# Adjusting isotropic strain to reach a target energy above the undeformed crystal for InSb (zinc blende)

At which isotropic strain does the energy above the undeformed crystal of InSb (zinc blende) reach 17 meV/atom, within 2 meV/atom? I answer this with r2SCAN calculations in the unnamed plane-wave code. Runs are possible at +0.5, +1, +1.5, +2, +2.5 and +3 %, and at no settings outside this list.

I start at +3 %, which gives 35 meV/atom. The value so far is too high. Since the energy rises as the crystal is deformed further, I moved to +2.5 %, which gave 24 meV/atom. The last step went the right way but not far enough, so I run further on at +2 %. It gives 16 meV/atom. The search is complete after three runs, as the result falls within the tolerance.

The table below lists every run described above, in the order I made them.

| strain (%) | energy above the undeformed crystal (meV/atom) |
|---|---|
| 3 | 35 |
| 2.5 | 24 |
| 2 | 16 |